# A screen of films that contain sulfur for a desired ionisation energy

Which of 9 films that contain sulfur reaches an ionisation energy of 6.9 eV, within 0.1 eV? To answer this, the ionisation energy is calculated with PBE0@PBE in GPAW, one candidate after another. Before these calculations were carried out, the crystal structures had been relaxed with a different method, PBE. The table below gives the band gap of the candidates, taken from earlier calculations.

| candidate | crystal structure | film | band gap (eV) |
|---|---|---|---|
| AlAgSeS(010) | Cc | 4.2 Å | 4.5 |
| Mg3TeSeS(11-20) | P3m1 | 4.3 Å | 4.5 |
| Cd3TeSeS(100) | Imm2 | 6.6 Å | 2.6 |
| In2S3(0001) | R-3c | 8.9 Å | 3.4 |
| Sn3S2O4(100) | – | 7 Å, S at the surface | 1.8 |
| Mg2SO(110) | P4/mmm | 19.4 Å | 5.1 |
| Pb6Te2SeS3(110) | P2/m | 11.5 Å | 1.7 |
| RuGeS(100) | Pmn2_1 | 7.4 Å | 0.4 |
| HfSnS4(110) | I4_1/a | 8.8 Å | 2.4 |

For films that contain sulfur, earlier results indicate that a larger band gap mostly comes with a higher ionisation energy. This relation is used to direct the search.

For the first candidate, RuGeS(100), the result is 4.9 eV.

With the value too low, the next choice is In2S3(0001), which has a larger band gap of 3.4 eV and gives 7.9 eV.

Drawing a straight line through the two most recent results places the target near a band gap of 2.4 eV, so HfSnS4(110), the closest of those left at 2.4 eV, is calculated next and yields 6.9 eV.

This is accordingly the crystal that the search set out to find.